Which share of As replaced by Sb gives GaAl3As4 (Amm2) a volume per atom of 27.6 Å³, to within 0.3 Å³? Calculations with r2SCAN in GPAW are used to find out. Consider only 0, 25, 50, 75 and 100 %, since runs at any other setting are not possible here.

We begin at 100 % and obtain 29.2 Å³. At the outermost setting the value is too high. The remaining candidates all lie on one side, and the next is 50 %. This run gives 26.0 Å³. From the last two runs, a linear estimate gives 75 %. The run at the nearest setting, 75 %, yields 27.7 Å³. The result is within the tolerance of the target value, so no further run is needed. The search took three runs.